The pressure at which the volume per atom of AlAs (zinc blende) attains 22.93 Å³, within 0.06 Å³, was located by means of PBE calculations in VASP 6.6.1. Runs are available at 0, 1, 2 and 4 GPa and at no other settings.

The first calculation, at 0 GPa, gave 23.54 Å³. The current result was too high, and given that pressure lowers the volume per atom, the appropriate next setting was 1 GPa. This run returned 23.21 Å³. The last two results, joined by a straight line, point to about 1.8 GPa. A calculation at the nearest available setting, 2 GPa, gave 22.90 Å³. The result is within the tolerance, and no further runs were needed. In total the search took three runs.